At which pressure does the lattice parameter a of Mo (bcc) reach 3.1549 Å, within 0.0010 Å? This is answered here by calculations with spline MEAM in LAMMPS. For reference, the available settings are 0, 1.5, 3 and 6 GPa, and no others.

At 0 GPa, the first calculation yields 3.1674 Å. So far the result is too high, and pressure usually shortens the lattice parameters. The search therefore continues with 3 GPa, and the value becomes 3.1546 Å. With this, the target of 3.1549 Å is reached within the tolerance, and no further runs are needed. An interpolation between the runs places an exact value of 3.1549 Å at roughly 2.93 GPa.